Which of the crystals that contain indium has the wanted elastic constant C33

This page tracks a search among 8 crystals that contain indium. The goal is an elastic constant C33 of 289.6 GPa, give or take 10.0 GPa. Candidates are calculated one by one with MACE-MPA-0+D3(BJ) in MACE 0.3.16.

The formation energy of every candidate is already known from earlier calculations. Here they are.

| candidate | structure | formation energy (eV/atom) |
|---|---|---|
| GaIn3Se2S2 | P3m1 | -0.55 |
| Na2InAgO2 | I4mm | -0.94 |
| Al3InO6 | R-3 | -2.82 |
| InO | I4/mmm | -1.45 |
| GaInO3 | R-3 | -1.92 |
| GaInSeS | P-6m2 | -0.56 |
| Ga2In2Te3S | R3m | -0.34 |
| InAlN2 | P3m1 | -0.70 |

In earlier results for crystals that contain indium, candidates whose formation energy is higher mostly have an elastic constant C33 that is lower. We rely on this when choosing. The first candidate is GaInSeS. Its elastic constant C33 comes out as 32.2 GPa. The value falls short. GaInO3 has a lower formation energy, namely -1.92 eV/atom. We calculate it and get 277.2 GPa. The result is below the target. The next candidate should have a lower formation energy. We take Al3InO6, whose formation energy is -2.82 eV/atom, and get 293.7 GPa. The result is close enough to the target. So this crystal is the one we wanted.